**Searching crystals with the cubic perovskite structure for a given lattice parameter a**

Find which of 10 crystals with the cubic perovskite structure has a lattice parameter a within 0.070 Å of 5.196 Å. Each candidate is calculated in turn, using PBEsol+D3 in GPAW 26.7.0.

The table gives the known mean atomic mass of each candidate.

| candidate | mean atomic mass (u) |
|---|---|
| LaGaO3 | 51 |
| LaAlO3 | 43 |
| CsGeBr3 | 89 |
| CsCdCl3 | 70 |
| LaInO3 | 60 |
| CsCdBr3 | 97 |
| CsPbCl3 | 89 |
| CeGaO3 | 52 |
| CsSrCl3 | 65 |
| CsZnCl3 | 61 |

For crystals with the cubic perovskite structure, earlier results show the lattice parameter a is mostly larger where the mean atomic mass is higher. That points the way.

First, LaAlO3: 3.764 Å. The value is too low. Moving to a higher mean atomic mass, CsCdCl3 (70 u) gives 5.179 Å. This crystal therefore meets the requirement, which ends the search.